This search went through 11 films with (010) faces to find one with an ionisation energy of 6.25 eV, within 0.09 eV, with the ionisation energy obtained for each candidate in turn from PBEsol calculations in VASP. For each candidate, the band gap was available from previous calculations. These values are listed here.

| candidate | crystal structure | film | band gap (eV) |
|---|---|---|---|
| Pb4Te2SeS(010) | C2/m | 11.0 Å | 0.2 |
| AlGaPN(010) | Cm | 5.2 Å | 1.2 |
| SnO2(010) | Pbca | 9.7 Å | 1.7 |
| PbCO3(010) | – | 8 Å, O at the surface | 3.5 |
| Sr3P4(010) | Fdd2 | 12.9 Å | 0.9 |
| ZrHfS4(010) | P2_1/c | 12.5 Å | 0.9 |
| AlB3P2N2(010) | Cm | 6.1 Å | 0.8 |
| Ga2S3(010) | Cc | 9.6 Å | 1.9 |
| Sb4Te5Se(010) | C2/m | 4.2 Å | 1.1 |
| LiYO2(010) | P2_1/c | 6.1 Å | 2.9 |
| Zn2CdHg3Te6(010) | Cm | 6.7 Å | 1.6 |

For films with (010) faces, earlier results had shown that the band gap and the ionisation energy mostly rose together, with a larger band gap giving a higher ionisation energy. We relied on this when choosing. The first candidate was Zn2CdHg3Te6(010), whose ionisation energy came out at 5.38 eV. With the result too low, we chose Ga2S3(010), whose band gap of 1.9 eV was larger. Its calculation gave 6.20 eV. With this result close enough to 6.25 eV, the search among the crystals was complete.